# Search for a chosen substitution energy among niobium-doped crystals that contain sulfur

Which of 11 niobium-doped crystals that contain sulfur has a substitution energy of -0.72 eV, within 0.10 eV? The substitution energy is calculated for one candidate at a time, with PBE+D3(BJ) in VASP 6.6.1. The following table shows the change in volume per atom for each candidate, taken from earlier calculations.

| candidate | crystal structure | defect | change in volume (%) |
|---|---|---|---|
| TaMoSe2S2 | P-6m2 | Nb-doped, cell of 24 atoms | -0.13 |
| TaW3Se4S4 | P3m1 | Nb-doped, cell of 36 atoms | 0.50 |
| HfW3S8 | P-6m2 | Nb-doped, cell of 36 atoms | 0.50 |
| ZrHf3SeS7 | Cm | Nb-doped, cell of 24 atoms | -1.95 |
| WMoSeS3 | P3m1 | Nb-doped, cell of 36 atoms | 0.51 |
| ZrHfS4 | C2/m | Nb-doped, cell of 36 atoms | -1.57 |
| WMoSe3S | P3m1 | Nb-doped, cell of 24 atoms | 0.50 |
| MoS2 | P6_3/mmc | Nb-doped, cell of 24 atoms | 0.36 |
| PtSnSe2S2 | P2/m | Nb-doped, cell of 24 atoms | 2.15 |
| ZrSn2Se2S4 | P3m1 | Nb-doped, cell of 36 atoms | -1.50 |
| TaWS4 | P-6m2 | Nb-doped, +1% biaxial strain in the (0001) plane, cell of 24 atoms | -0.09 |

Earlier results for niobium-doped crystals that contain sulfur suggest a rule. A larger change in volume per atom mostly comes with a lower substitution energy. Candidates were chosen with this in mind. The first candidate is Nb-doped MoS2. Its substitution energy is -0.47 eV. This is too high. A crystal with a larger change in volume per atom is next. This is Nb-doped WMoSeS3, with a change in volume per atom of 0.51 %. It gives -0.65 eV. This crystal is therefore the one sought.